The band gap of 9 films with (100) faces is calculated one by one with r2SCAN+D3(BJ) in the unnamed plane-wave code until one comes to 1.6 eV within 0.2 eV. The table lists the mean nearest-neighbour distance of every candidate, taken from earlier calculations.

```
candidate       crystal structure    film  mean nearest-neighbour distance (Å)
CdSO4(100)                 Pmn2_1  13.0 Å                                1.601
ZnCd2Se2S(100)              I-4m2   4.2 Å                                2.421
BaCu2As2(100)              I4/mmm   8.4 Å                                2.573
ThGeO4(100)              I4_1/amd  10.9 Å                                1.847
Ga2O3(100)                   Pbcn   3.7 Å                                1.892
Zr3Si(100)                 P4_2/n  10.9 Å                                2.741
Sr2HfSnO6(100)               I4/m   8.5 Å                                2.103
ZrTiO4(100)                  Pmma   7.8 Å                                1.922
LaScO3(100)                  Pnma   8.6 Å                                2.116
```

The candidates are films with (100) faces. Earlier results for films with (100) faces indicate that a larger mean nearest-neighbour distance mostly comes with a smaller band gap, and this guides which candidate is tried.

A first calculation for BaCu2As2(100) yields 0.0 eV.

Too low: the search moves to a smaller mean nearest-neighbour distance, choosing LaScO3(100) (2.116 Å). The result is 4.1 eV.

By linear estimate from the last two results, the target lies near a mean nearest-neighbour distance of 2.395 Å. The closest remaining candidate, ZnCd2Se2S(100) at 2.421 Å, gives 2.3 eV.

Search result: none. The expected mean nearest-neighbour distance lies between 2.421 Å and 2.573 Å, according to the search rule and the values computed so far. None of the untried candidates has a mean nearest-neighbour distance in this range. The closest value, 2.3 eV, belongs to ZnCd2Se2S(100).